### Choosing from crystals that contain iridium by density

The question is which of 10 crystals that contain iridium has a density of 11.00 g/cm³, within 0.40 g/cm³. The density is calculated with MACE-MPA-0 in MACE 0.3.16, one candidate at a time. For every candidate, the mean atomic mass is known in advance:

| candidate | structure | mean atomic mass (u) |
|---|---|---|
| Ir2N | antifluorite | 133 |
| HfIrRu2O8 | Pmmm | 58 |
| FeIr7 | Fm-3m | 175 |
| Al3CoIr2 | P-3m1 | 87 |
| Ir3W | Cu3Au type | 190 |
| KIr4O8 | I4/m | 72 |
| Ta2Pt3Ir3B2 | P4mm | 155 |
| Mg4CoNiIr10B4 | P4/m | 109 |
| IrRu4 | Cm | 119 |
| AlCuIr | Imma | 94 |

Earlier results for crystals that contain iridium show that those with a higher mean atomic mass mostly have a higher density. I used this to choose the candidates.

I started with HfIrRu2O8. Its density comes out as 8.41 g/cm³.

Too low. I moved to a higher mean atomic mass with Al3CoIr2 (87 u), which gives 11.04 g/cm³.

This is the crystal in question. The search is finished after two runs.